The biaxial strain in the (0001) plane at which LuRuB (P-62m) attains a density of 11.81 g/cm³, within 0.02 g/cm³, is sought through calculations with PBEsol in VASP. Results are available solely for -2, -1, 0, +1 and +2 %.

Initially, at 0 %, the value is 11.60 g/cm³.

The result is too low, and because stretching a crystal usually lowers its density, the correction points toward -2 %. The run there gives 11.82 g/cm³.

As this lies within the tolerance, no further runs are needed. The search took two runs.